Which of the point defects in crystals that contain nitrogen reaches the wanted defect formation energy

Among 12 point defects in crystals that contain nitrogen, which has a defect formation energy of -2.298 eV, within 0.300 eV? To find out, we calculated the defect formation energy of one candidate at a time with MACE-MPA-0 in MACE. The following table lists the outward shift of the neighbours of each candidate, taken from earlier calculations.

```
candidate   crystal structure                                              defect  mean outward shift of neighbours (Å)
GaInAsN                   R3m                 Ga-on-As antisite, cell of 28 atoms                                 -0.01
YAl3Ga2N6                  Cm   Ga-on-Al antisite (site 1 of 3), cell of 36 atoms                                  0.05
ScGaN2                   R-3m                        Ga vacancy, cell of 27 atoms                                  0.15
Ga4InN5                   R3m          Ga vacancy (site 4 of 4), cell of 29 atoms                                  0.28
ZrTi3N4                 Pm-3m          N vacancy (next to 6 Ti), cell of 31 atoms                                  0.15
Si5SnN8                  R-3m          N vacancy (next to 4 Si), cell of 27 atoms                                  0.10
Al3Ga2InN6               P3m1   In-on-Al antisite (site 1 of 3), cell of 36 atoms                                  0.21
MoN                    P6_3mc           N vacancy (site 2 of 2), cell of 31 atoms                                 -0.07
Si2GeN4                P2_1/m                 Si-on-Ge antisite, cell of 28 atoms                                 -0.08
ScZr2CN2                 P3m1  Zr vacancy (next to 3 C and 3 N), cell of 23 atoms                                  0.10
ZrTiVN3                  P3m1  N vacancy (next to 3 Ti and 3 V), cell of 23 atoms                                  0.08
Sc3Al2InN6                 C2   Sc-on-Al antisite (site 2 of 2), cell of 36 atoms                                  0.08
```

Among point defects in crystals that contain nitrogen, a larger outward shift of the neighbours mostly goes with a higher defect formation energy, according to earlier results. This guides which candidate to try next. The first candidate is the Sc-on-Al antisite in Sc3Al2InN6, whose defect formation energy comes out as -1.596 eV. Too high a value calls for a smaller outward shift of the neighbours. The next candidate is the Ga-on-As antisite in GaInAsN, at -0.01 Å, and it gives 1.306 eV. The rule of thumb fails for the Ga-on-As antisite in GaInAsN, whose result lies further from the target. The outward shift of the neighbours alone does not determine the outcome, so we proceed with further candidates. Since the result is too high, we moved to a smaller outward shift of the neighbours and calculated the Si-on-Ge antisite in Si2GeN4 (-0.08 Å), obtaining -2.358 eV. This crystal therefore meets the requirement, and no further candidates need to be calculated.